## Finding the volume per atom that gives Ru (Pm-3m) a chosen pressure

Runs with PBE in the unnamed code are used to find the volume per atom that brings the pressure of Ru (Pm-3m) to −16.8 GPa, within 1.0 GPa. The choice is limited to 15.812, 15.851, 16.488, 17.122 and 17.756 Å³, since runs are possible only there.

The first result, at 16.488 Å³, is −7.7 GPa.

So far the result is too high, and a smaller volume means a higher pressure. The search therefore continues with 17.122 Å³, giving −13.9 GPa.

Since the last step fell short, the search moves on to 17.756 Å³, which gives −18.8 GPa.

No setting meets the target of −16.8 GPa. It lies between the results for 17.122 Å³ and 17.756 Å³, and the closer of these is 17.756 Å³ with −18.8 GPa. Linear interpolation places the target near 17.497 Å³.

The following table gives every run in the sequence in which it was carried out.

```json
[
  {"volume per atom (Å³)": 16.488, "pressure (GPa)": -7.7},
  {"volume per atom (Å³)": 17.122, "pressure (GPa)": -13.9},
  {"volume per atom (Å³)": 17.756, "pressure (GPa)": -18.8}
]
```